At which biaxial strain in the (001) plane does the volume per atom of Fe3OsB4 (Pm) reach 8.667 Å³, within 0.010 Å³? Calculations with PBE in VASP answer this. Each candidate setting must come from this list: -1, 0, +1 and +2 %.

We start at 0 % and obtain 8.595 Å³. The value so far is too low. Since stretching a crystal usually gives it more volume, the next run moves to +1 %, which gives 8.669 Å³. This one is within the tolerance, and the search finishes.